Finding the biaxial strain in the (10-10) plane that gives CoCu (WC type) the wanted mean nearest-neighbour distance

At which biaxial strain in the (10-10) plane does CoCu (WC type) have a mean nearest-neighbour distance of 2.4775 Å? We accept a deviation of 0.0010 Å. The calculations use MACE-MPA-0 in MACE 0.3.16. You can run the calculation at 0, +0.75, +1.5 and +2.25 %, but at no other setting.

At 0 %, the first run gives 2.5001 Å. The first setting was at the edge of the range. Its result is too high. The remaining settings all lie on one side of it. Next comes +0.75 %, which gives 2.4922 Å. A linear estimate from the last two runs gives about +2.15 %. The nearest setting available is +2.25 %. There we get 2.4776 Å. This is close enough to 2.4775 Å. We stop after three runs.

Here are all the runs, listed in the order in which they were done.

| strain (%) | mean nearest-neighbour distance (Å) |
|---|---|
| 0 | 2.5001 |
| 0.75 | 2.4922 |
| 2.25 | 2.4776 |